Which share of O replaced by N sets the maximum gap near the Fermi level of CaZn3O4 (Amm2) to a given value

The aim is the share of O replaced by N at which CaZn3O4 (Amm2) has a maximum gap near the Fermi level of 1.673 eV (tolerance 0.060 eV). Runs were done with r2SCAN in VASP 6.6.1. The setting can only take the values 0, 6.25, 12.5 and 25 %.

The initial calculation at 12.5 % gives 1.277 eV. Too low. With a single point the direction is unknown, so a second run at 0 %: 1.649 eV. This is on target: 1.649 eV at 0 %. Total: two runs.